## Finding the biaxial strain in the (0001) plane that gives SiC (P6_3mc) the minimum direct gap we want

This example shows how to search for the biaxial strain in the (0001) plane that brings the minimum direct gap of SiC (P6_3mc) to 3.222 eV, within 0.005 eV. Each run is a PBEsol calculation in VASP. Each calculation has to use one of the settings listed here: -2.4, -1.6, -0.8 and 0 %.

Our first calculation is at -0.8 %. The result is 3.207 eV. We are below the target, and we cannot tell from one result which way to go. A run at -2.4 % gives 3.122 eV. The result moved away from the target, so we turn round and try 0 %, which gives 3.234 eV. The settings -0.8 % and 0 % are neighbours, and the target of 3.222 eV lies between their results, but neither result is within the tolerance. The closest is 0 %, with 3.234 eV. A straight line between the two results would reach the target at about -0.36 %.